# Selecting among crystals of three elements by minimum direct gap

Using PBEsol0 in PySCF, we calculate the minimum direct gap of 13 crystals of three elements one by one until a value of 1.56 eV, within 0.20 eV, is found. Prior to these calculations, the structures were relaxed with PBE. Below, each candidate is listed with its known mean atomic mass.

```
candidate        mean atomic mass (u)
Al4As3P (Amm2)                  45.46
Al2PN (Pmc2_1)                  24.74
Sc3InN4 (P-43m)                 38.21
AlBSb2 (P-4m2)                  70.33
Al2SbP (P3m1)                   51.67
Li3SbO4 (P-43m)                 25.82
Pb2SeS (Pmm2)                  131.36
AlBN2 (P3m1)                    16.45
GeSnO3 (Amm2)                   47.87
Tl3SbTe3 (R3m)                 159.67
GaAlN2 (P3m1)                   31.18
LaTaO4 (P-4m2)                  63.98
Ge2SeS (Pmm2)                   64.07
```

For crystals of three elements, earlier results indicate that the minimum direct gap is mostly smaller where the mean atomic mass is higher. This trend guides the search.

GeSnO3 is calculated first and gives a minimum direct gap of 3.98 eV. Being above the target, the result calls for a higher mean atomic mass. The next candidate, Pb2SeS at 131.36 u, gives 1.48 eV. It is the crystal that was looked for, and the search ends here.